A band gap of 2.054 eV, to within 0.090 eV, is sought among 9 crystals of space group Amm2. Each candidate in turn is calculated with revPBE in FLEUR MaX-R8.1. The structures used had previously been relaxed with PBEsol.

The table below gives the known mean atomic mass of each candidate.

| candidate | mean atomic mass (u) |
|---|---|
| KNbO3 | 36.0 |
| RbNbO3 | 45.3 |
| NaNbO3 | 32.8 |
| NiPt5Si3 | 124.3 |
| BaTiO3 | 46.6 |
| Al2Ga2AsP3 | 45.2 |
| Cu4AgAu3Sn4 | 119.0 |
| RbNbSe3 | 83.1 |
| Fe6CoNi | 56.6 |

Previous work on crystals of space group Amm2 shows that a higher mean atomic mass usually goes with a smaller band gap. Within crystals of space group Amm2, this serves as a guide when choosing which candidate to calculate.

First, Cu4AgAu3Sn4 is calculated, giving a band gap of 0.000 eV. The value is too low. A crystal with a lower mean atomic mass is taken next, Fe6CoNi (56.6 u), and gives 0.000 eV. This is too low, so the next candidate has a lower mean atomic mass: NaNbO3, with 32.8 u. It gives 2.110 eV. This crystal matches the target within the tolerance and is the one sought.